Here 11 point defects in crystals that contain indium are searched for a substitution energy of 1.10 eV, within 0.20 eV. PBEsol runs in Quantum ESPRESSO take them one after another.

Below, the change in volume per atom of each candidate, taken from earlier calculations.

| candidate | crystal structure | defect | change in volume (%) |
|---|---|---|---|
| GaInCu2Se4 | I-4 | Hg-doped, cell of 32 atoms | 1.196 |
| Nb2InC | P6_3/mmc | Al-doped, cell of 32 atoms | −0.856 |
| Ga2In5P7 | Imm2 | Pb-doped, cell of 28 atoms | 1.660 |
| YSc2InN4 | Pmmm | S-doped, cell of 32 atoms | 3.068 |
| In2BP2N | P3m1 | Ge-doped, cell of 24 atoms | 4.688 |
| AlGaIn3P5 | R3m | Sb-doped, cell of 40 atoms | 1.564 |
| InFe3O6 | R3 | Mg-doped, cell of 40 atoms | −1.894 |
| InAg3 | Cu3Au type | Cd-doped, cell of 32 atoms | −0.181 |
| Sc2InN3 | Immm | Pb-doped, cell of 30 atoms | 2.789 |
| Sc3InN4 | R-3m | O-doped, cell of 32 atoms | −0.144 |
| Li2InPd | F-43m | Pb-doped, cell of 32 atoms | 0.794 |

In earlier results on point defects in crystals that contain indium, changes in volume per atom and substitution energies mostly rise together: a larger change in volume per atom, a higher substitution energy. That guides the choice.

The first candidate is Pb-doped Li2InPd. Its substitution energy comes out as 0.16 eV. Below target, so Sb-doped AlGaIn3P5 is chosen for its larger change in volume per atom of 1.564 %. It yields 1.98 eV. The last two points suggest, on a straight line, a change in volume per atom of about 1.192 %. With 1.196 %, Hg-doped GaInCu2Se4 is the closest remaining choice, giving 1.17 eV. The search ends here, after three runs. This crystal is the one sought.